The target is a volume per atom of 25.079 Å³ for Ga4SbAs2P (P-42m), to within 0.040 Å³. Runs with PBE in VASP 6.6.1 at different values of the biaxial strain in the (001) plane are used to locate it. The available settings for this search are 0, +1, +2 and +3 %, so the answer has to be taken from these alone.

Starting at 0 %, we obtain 24.498 Å³.

With the value too low, the choice of the next setting follows from the fact that stretching a crystal usually gives it more volume. Accordingly, +2 % is tried next, and it yields 25.058 Å³. The search is therefore complete after two runs.